Here we search for the biaxial strain in its plane that gives WS2 (single layer) a mean nearest-neighbour distance of 2.4279 Å, within 0.0010 Å. Each run is a calculation with PET-OMat-S+D3(BJ) in UPET. One practical point before we go on: calculations can be done only at 0, +1, +2 and +3 %.

The first run, at 0 %, gives 2.4107 Å.
Our result is too low, so we need to move the setting. We know that stretching a crystal usually moves its atoms apart. That points us to +1 %, which gives 2.4171 Å.
If we draw a straight line through the last two results, it hits the target at about +2.7 %. We run the nearest available setting, +3 %, and get 2.4314 Å.
The target lies between the results at +1 % and +3 %, so the next run is at +2 %, which lies between them. It gives 2.4240 Å.
Between +2 % and +3 % there are no other settings to try, and the target of 2.4279 Å falls between their results. Neither result is within the tolerance, though. The best we have is +3 %, at 2.4314 Å. A straight-line estimate puts the target at about +2.5 %.